Search over biaxial strain in the (0001) plane for Zn2SeS (P3m1). Target minimum direct gap: 1.27 eV within 0.02 eV. Each run is a PBEsol calculation in VASP 6.6.1. The choice is limited to -4.5, -3, -1.5 and 0 %. Runs at other settings are not possible.

Starting point: 0 %. Result: 1.40 eV. Run one was at an extreme setting. The value was above the target. Only one direction is left to search. -1.5 % was tried next. Result: 1.38 eV. Right direction, too short a step. Next: -3 %. Result: 1.33 eV. A straight line through the last two runs reaches the target at about -4.8 %. The nearest available setting is -4.5 %. It gives 1.22 eV. -4.5 % and -3 % are adjacent settings. Their results bracket the target of 1.27 eV. Neither lies within the tolerance. The nearer one is -4.5 %, giving 1.22 eV. The target would be reached at about -3.8 % on a straight line between them.